The task is to find, among 10 crystals of space group P-6m2, a crystal with a maximum zone-centre phonon frequency without LO shift of 257.3 cm⁻¹, within 30.0 cm⁻¹. Candidates are calculated one after another with GFN1-xTB in tblite 0.8.0.

The bulk modulus of each candidate is known from earlier calculations and is listed in the following table.

| candidate | bulk modulus (GPa) |
|---|---|
| BAs | 73.68 |
| TaMo3S8 | 55.55 |
| HfW3Se4S4 | 55.17 |
| SiSn | 69.11 |
| B6PN5 | 118.86 |
| BN | 125.19 |
| BP | 75.55 |
| WMoSe2S2 | 53.84 |
| ZrWSe4 | 49.92 |
| AlB5P6 | 61.68 |

Earlier results for crystals of space group P-6m2 show that those with a higher bulk modulus mostly have a higher maximum zone-centre phonon frequency without LO shift. This guides the choice of the next candidate. For WMoSe2S2, taken first, the result is 436.2 cm⁻¹. The result exceeds the target. The next candidate therefore has a lower bulk modulus: ZrWSe4 (49.92 GPa), which gives 271.0 cm⁻¹. This agrees with the target of 257.3 cm⁻¹ within the tolerance, which identifies the crystal sought after two runs.